## Identifying which of the films with (0001) faces meets a set surface energy

Calculations with EAM in LAMMPS were run on one candidate at a time to find which of 13 films with (0001) faces had a surface energy of 0.4 J/m², within 0.1 J/m². The following values of mean nearest-neighbour distance, one per candidate, came from earlier calculations.

| candidate | crystal structure | film | mean nearest-neighbour distance (Å) |
|---|---|---|---|
| Au(0001) | P6_3/mmc | 7.2 Å | 2.81 |
| Co(0001) | P6_3/mmc | 18.2 Å | 2.49 |
| W4Mo(0001) | R-3m | 4.5 Å | 2.63 |
| TaW3(0001) | R-3m | 5.6 Å | 2.67 |
| Fe3Co2(0001) | R-3m | 8.2 Å | 2.39 |
| Al(0001) | hcp | 7.0 Å | 2.82 |
| Mg(0001) | R-3m | 13.0 Å | 3.15 |
| ReW3(0001) | R-3m | 3.6 Å | 2.58 |
| Ag3Au2(0001) | R-3m | 11.8 Å | 2.85 |
| Ru(0001) | hcp | 8.5 Å | 2.66 |
| CoNi2(0001) | P-3m1 | 12.0 Å | 2.49 |
| Pb(0001) | hcp | 17.5 Å | 3.45 |
| ReW4(0001) | R-3m | 4.5 Å | 2.65 |

The choice was guided by earlier results for films with (0001) faces: in most of them, a larger mean nearest-neighbour distance came with a lower surface energy. Starting with ReW4(0001), the result was 3.1 J/m². Since the last result exceeded the target, Pb(0001) was tried next, as its mean nearest-neighbour distance of 3.45 Å was larger. It gave 0.3 J/m². The tolerance was met with this crystal, and the search ended.